**Dependence of the density of Ga2AsP (R3m) on the biaxial strain in the (11-20) plane**

The question here is which biaxial strain in the (11-20) plane gives Ga2AsP (R3m) a density of 4.41 g/cm³, within 0.01 g/cm³. It is answered by a series of PBE calculations in GPAW. Calculations are available only at the settings -1.5, -0.75, 0, +0.75 and +1.5 %.

The first run, at 0 %, gives 4.51 g/cm³.

It is established that stretching a crystal usually lowers its density. Since the value so far is too high, the search moved to +0.75 %, where the calculation gave 4.46 g/cm³.

The last two results, joined by a straight line, point to about +1.50 %. Since the nearest available setting is +1.5 %, the next run is made there. It gives 4.41 g/cm³.

This is close enough to the target of 4.41 g/cm³, and the search stops.